Which of 13 crystals that contain aluminium has a volume per atom of 9.946 Å³, within 0.600 Å³? We calculate the volume per atom for one candidate at a time with MACE-MPA-0 in MACE. For all candidates, the mean atomic mass is known in advance:

```
candidate,mean atomic mass (u)
AlBiN2 (P4/mmm),66
NbAlN (P31m),45
Al2In2BiSbP2 (Pm),85
Hf3Nb2Al3 (P6_3/mcm),100
VAlO3 (R32),25
AlSb (NiAs type),74
AlCuAg2 (P4/mmm),77
AlGaAsP (Pmm2),51
AlWMoC (P3m1),80
AlGaIn2AsN3 (P3m1),55
Cr2AlSbSe6 (R3),73
TiAlCo2 (Heusler),48
InAlSb2 (C222),96
```

The choice follows a trend seen in earlier results for crystals that contain aluminium. When the mean atomic mass is higher, the volume per atom is mostly larger too. The first candidate is AlWMoC. Its volume per atom comes out as 13.138 Å³. Above the target, so we move to a lower mean atomic mass. AlBiN2 has 66 u and gives 13.907 Å³. The result for AlBiN2 does not follow the rule of thumb. So mean atomic mass does not explain everything. The search continues. Since the result exceeds the target, AlGaIn2AsN3 follows, with a lower mean atomic mass of 55 u, and yields 16.107 Å³. Against the rule of thumb, AlGaIn2AsN3 moved away from the target. Other factors than mean atomic mass matter too. We go on. To lower the result, a candidate with a lower mean atomic mass is selected, namely NbAlN (45 u). It yields 12.168 Å³. Too high. We pick a candidate with a lower mean atomic mass, VAlO3 (25 u). The result is 9.637 Å³. Result: VAlO3, with 9.637 Å³. This meets the target of 9.946 Å³.